We sought the share of Sn replaced by C at which the Debye temperature of Si2Sn (Cm) reaches 473.6 K, within 20.0 K. The Debye temperature was calculated with PBEsol in the unnamed code. Only 0, 25, 50, 75 and 100 % are available as settings for the runs.

At 50 %, the result is 519.1 K.

Too high. The next run, at 75 %, shows which way to go: it gives 667.4 K.

Since the result moved away from the target, we tried 25 % instead. It gives 440.1 K.

25 % and 50 % are adjacent settings, and the target of 473.6 K falls between their results. Neither result lies within the tolerance. The search therefore ends without a match. The nearest result is 440.1 K, from 25 %. By linear interpolation, the target would be reached near 36 %.